A mean nearest-neighbour distance of 3.0416 Å, within 0.0060 Å, was sought for InBi (P4/nmm) by varying the share of Bi replaced by Sb. All runs were performed with PBEsol in the unnamed plane-wave code. Runs are restricted to the settings 0, 25, 50, 75 and 100 %.

A first run was made at 75 % and gave 3.0190 Å. As the value was too low and the direction of change was not yet known, a second run was made at 25 %. It gave 3.0655 Å.

A straight line through the last two runs reaches the target at about 51 %. The nearest available setting, 50 %, gave 3.0446 Å. With this, the target was reached to within the tolerance after three runs in total.